AlAs (zinc blende): setting the electron affinity by varying the thickness of a film with (110) faces

For AlAs (zinc blende), the thickness of a film with (110) faces is sought at which the electron affinity comes to 4.588 eV (within 0.030 eV). Calculations with LDA in GPAW 26.7.0 were used for this. The structures used were not relaxed with the present method but had been relaxed earlier with PBE. Calculations can be carried out at 6.1, 10.1, 14.2 and 18.2 Å only.

Starting at 6.1 Å, the result is 5.239 eV. A result that is too high at the edge of the range leaves only one direction open. Accordingly, 10.1 Å was chosen next, giving 4.746 eV. Moving in the same direction, a run at 14.2 Å was made, since the last step did not go far enough. It yields 4.690 eV. The last step went the right way but not far enough, so 18.2 Å is tried next. It gives 4.589 eV. The target of 4.588 eV is thus met within tolerance, and the search stops here.